The task is to pick, from 11 crystals of space group Fm-3m that contain oxygen, a crystal whose lattice parameter a is 8.02 Å, give or take 0.02 Å. Each candidate is calculated in turn with PET-OMat-S, using UPET 0.3.1. The following table gives the mean atomic mass of each candidate. These values are known before the search begins.

```
candidate	mean atomic mass (u)
NiMoPb2O6	66.5
CaWPb2O6	73.4
Ca2TiReO6	41.0
Ca2TiMoO6	32.0
Cd2CoTeO6	50.7
La2MnCoO6	48.8
Sr2MgIrO6	48.8
Ba2NiMoO6	52.5
La2AlFeO6	45.7
Cs2AuPtO6	75.4
Sr2ZnMoO6	43.3
```

Earlier calculations on crystals of space group Fm-3m that contain oxygen show a trend that guides our choice: crystals of this kind with a higher mean atomic mass mostly have a larger lattice parameter a.

Our first choice is La2MnCoO6, and the calculation gives 7.81 Å. Too low, so next comes NiMoPb2O6 with a higher mean atomic mass of 66.5 u, giving 8.01 Å. This falls within the tolerance, so the search is complete after two runs, and this crystal is our answer.